## Finding the share of As replaced by P that gives Ga2SbAs (P3m1) the volume per atom we want

Suppose we want the volume per atom of Ga2SbAs (P3m1) to be 25.544 Å³, give or take 0.070 Å³. What share of As replaced by P is needed? Calculations with MACE-MPA-0, using MACE, will tell us. Only the following settings are available for the runs: 0, 33.3, 66.7 and 100 %.

A first run at 66.7 % returns 25.882 Å³.

This is above the target. To see which way to move, we need a second run, so we try 100 % and get 25.503 Å³.

The result is close enough to the target value of 25.544 Å³, so no further runs are needed.

An interpolation between the runs suggests that exactly 25.544 Å³ lies at about 96.4 %.